## Finding a crystal with a set longitudinal speed of sound among crystals with the zinc-blende structure

Which of 15 crystals with the zinc-blende structure has a longitudinal speed of sound of 6.68 km/s, within 0.30 km/s? To answer this, the longitudinal speed of sound was calculated one candidate at a time using GFN1-xTB in tblite. From earlier calculations, the volume per atom is available for every candidate, as shown in the following table.

\begin{tabular}{lr}
\hline
candidate & volume per atom (Å³) \\
\hline
GeSn & 28.276 \\
SiGe & 23.138 \\
AlAs & 21.681 \\
CuBr & 24.501 \\
SiSn & 27.457 \\
BeSe & 17.012 \\
TiC & 11.968 \\
BAs & 13.057 \\
CuI & 29.681 \\
BP & 11.969 \\
InP & 26.662 \\
CuCl & 20.885 \\
BN & 5.890 \\
AgBr & 31.627 \\
GeC & 12.419 \\
\hline
\end{tabular}

Among crystals with the zinc-blende structure, previous results suggest that when the volume per atom is larger, the longitudinal speed of sound is mostly lower, so this relation was used to select candidates. The first calculation was done for GeC, and the result is 7.32 km/s. As this is too high, a crystal with a larger volume per atom was needed, so BAs (volume per atom of 13.057 Å³) came next and gave 7.78 km/s. Against the rule of thumb, BAs moved the result further from the target, which shows that the volume per atom alone does not decide the outcome, and the search goes on. Because the last result is too high, BeSe was taken next, as its volume per atom of 17.012 Å³ is larger, and the calculation gives 6.48 km/s. Since this result lies within the tolerance, this crystal is the one being looked for, and the search was complete after three runs.